For TiO2 (Pbca), the strain along [010] under uniaxial stress is adjusted until the calculated uniaxial stress lies within 0.500 GPa of 2.283 GPa. All runs use PET-OMAD-S+D3(BJ) in UPET. Only the settings -3, -1.5, +1.5 and +3 % can be computed.

A first calculation at +3 % returns 5.202 GPa. Present result: too high. Relevant relation: more stretching needs more tensile stress. Next setting: +1.5 %. Result at +1.5 %: 2.455 GPa. The result lies within the tolerance, so the search ends here.